We want to find the biaxial strain in the (110) plane at which Na (bcc) has a volume per atom of 35.353 Å³, give or take 0.030 Å³. To get there, we run vdW-DF2 in SIESTA. The runs are limited to -1, -0.5, 0, +0.5 and +1 %, with nothing in between.

We start at 0 % and get 35.466 Å³.

We know that stretching a crystal usually gives it more volume. With the current value too high, the sensible next step is −0.5 %, and that gives 35.373 Å³.

So we're within the tolerance, and that ends the search.